## Setting the effective electron mass of WMoSeS3 (R3m) by means of the biaxial strain in the (0001) plane

At what biaxial strain in the (0001) plane does the effective electron mass of WMoSeS3 (R3m) come to 0.85 mₑ, within 0.01 mₑ? Calculations with GFN1-xTB in tblite provide the answer. The crystal structures were relaxed beforehand with a different method, rev-vdW-DF2. I could run the calculations only at the following settings: -1.5, 0, +1.5 and +3 %.

At 0 %, the first calculation yielded 0.78 mₑ. Too low a value and no indication of direction led to a second run, at +3 %, which yielded 0.72 mₑ. The last step went the wrong way, so I moved to −1.5 %, on the other side, which gave 0.86 mₑ. With this value inside the tolerance, I ended the search, having made three runs. An interpolation between the runs places the exact value of 0.85 mₑ at about −1.31 %.